For KF (rock salt), the aim is a density of 2.49 g/cm³, within 0.01 g/cm³. The question is what biaxial strain in the (001) plane gets there, and PW91 calculations in SIESTA answer it. The search is confined to -1.5, 0, +1.5 and +3 %, as these are the only settings at which runs can be made.

The first run, at 0 %, gives 2.45 g/cm³. It is well established that stretching a crystal usually lowers its density. Given that the current value is too low, −1.5 % is the natural next choice, and it yields 2.51 g/cm³. Neither −1.5 % nor 0 % lands within the tolerance, although these neighbouring settings give results on either side of 2.49 g/cm³. The nearer one is −1.5 %, with 2.51 g/cm³. Interpolating in a straight line, the target would be reached at about −1.0 %.